The minimum optical phonon frequency of 9 crystals of space group C222 that contain oxygen is calculated one candidate at a time, with PET-OMat-S in UPET 0.3.1, until one reaches 108.0 cm⁻¹ within 2.0 cm⁻¹.

The bulk modulus of each candidate, known from earlier calculations, is listed below.

```
candidate  bulk modulus (GPa)
ZrHf3O8                   183
HfVMo2O8                  172
HfNb2O6                    65
Zr3HfO8                   175
HfTa2VO8                  153
HfTi2NbO8                 177
Hf3WO8                    184
HfV2O6                     12
ZrTi2NbO8                 174
```

Earlier results for crystals of space group C222 that contain oxygen show that a higher bulk modulus mostly goes with a higher minimum optical phonon frequency. This guides the choice of candidates.

The search starts with HfTa2VO8, which gives 72.1 cm⁻¹.

The value falls short of the target, so the next candidate has a higher bulk modulus. Hf3WO8, at 184 GPa, gives 106.8 cm⁻¹.

That is close enough to the target, and this crystal is the one looked for.